## Finding the biaxial strain in the (001) plane that gives La2P (I4/mmm) a target volume per atom

For La2P (I4/mmm), the volume per atom should come to 25.24 Å³, within 0.04 Å³. Calculations with PBEsol in VASP 6.6.1 determine the biaxial strain in the (001) plane needed. Calculations are available only at the following settings: -2.25, -1.5, -0.75 and 0 %.

A first calculation at 0 % yields 26.03 Å³. The value so far is too high. Since stretching a crystal usually gives it more volume, the next run moves to −0.75 %, which gives 25.77 Å³.

The last two runs, joined by a straight line, point to about −2.28 %. The run at −2.25 %, the nearest setting, gives 25.24 Å³. The result is close enough to the target of 25.24 Å³, and the search stops here.